Using r2SCAN in VASP, we search for the pressure that gives GeTe (R3m) a change in volume per atom of -12.1 %, within 0.4 %. At settings other than 1.5, 3, 4.5 and 6 GPa, no runs could be done.

A first run at 1.5 GPa results in -4.2 %. With the first run at the limit of the range and its value too high, only the settings on the far side were left to try. 4.5 GPa came next and gave -9.9 %. The last two runs give a linear estimate of about 5.7 GPa. The nearest setting to this is 6 GPa, where the result is -12.0 %. The result lies close enough to -12.1 % to count as a match, and the search stopped here.